The mean nearest-neighbour distance of CuBiSeO (P4/nmm) is to be brought to 2.419 Å, within 0.003 Å. The required pressure is found by runs with PET-OMat-S, done in UPET. The runs are limited to 0, 2.5, 5, 7.5 and 10 GPa.

A first run at 0 GPa gives 2.434 Å. The present value is too high. The side to search is set by a known relation: pressure usually brings the atoms closer together. Accordingly 5 GPa is used. It yields 2.406 Å.

The target is placed at about 2.7 GPa by a straight line through the last two runs. The run at 2.5 GPa, the nearest setting, gives 2.419 Å. This lies within the tolerance of the target. The search is finished after three runs.

The runs are collected in the table below. They are given in the order in which they were carried out.

```
pressure (GPa)  mean nearest-neighbour distance (Å)
0                                             2.434
5                                             2.406
2.5                                           2.419
```